Picking a crystal by its longitudinal speed of sound from crystals of space group Pm

We look for a longitudinal speed of sound of 6.423 km/s, within 0.100 km/s, among 14 crystals of space group Pm, calculating one candidate at a time with MACE-MPA-0 in MACE.

The table below lists the mean nearest-neighbour distance of every candidate, taken from earlier calculations.

```
candidate    mean nearest-neighbour distance (Å)
MnCo2NiB4                                  1.958
Al3Ga2InP6                                 2.394
NaLiMn2S4                                  2.294
NiPtSi                                     2.327
TiCoPt2Si4                                 2.392
WGeO5                                      1.887
Si6SnC                                     2.173
NiPd3Pt2Si3                                2.399
PdIr3SiGe3                                 2.464
IrRu2MoO8                                  1.985
YSc4In3N8                                  2.270
Si2SnN4                                    1.780
La3Lu4YO12                                 2.227
NiAg2PtSi4                                 2.390
```

For crystals of space group Pm, earlier results suggest that the longitudinal speed of sound is mostly lower when the mean nearest-neighbour distance is larger. We let this guide the search.

The first candidate is MnCo2NiB4, with a longitudinal speed of sound of 7.473 km/s. To come down, we choose Si6SnC, whose mean nearest-neighbour distance is larger, at 2.173 Å. Its result is 6.360 km/s. That is close enough to the target of 6.423 km/s, so this crystal is the answer.